Finding the biaxial strain in the (001) plane that gives YSe (rock salt) a target strain normal to the plane

Here we search for the biaxial strain in the (001) plane that brings the strain normal to the plane of YSe (rock salt) to 0.59 % within 0.06 %, using MACE-MPA-0 in MACE 0.3.16. Our choice is restricted to -2.4, -1.2, +1.2 and +2.4 %, because these are the only settings at which a run can be done.

We start at -1.2 % and obtain 0.32 %.

The value so far is too low. Since a crystal that is stretched in a plane usually gets thinner across it, the next run uses -2.4 %, which gives 0.63 %.

With this, we are within the tolerance of the target, and no further runs are needed.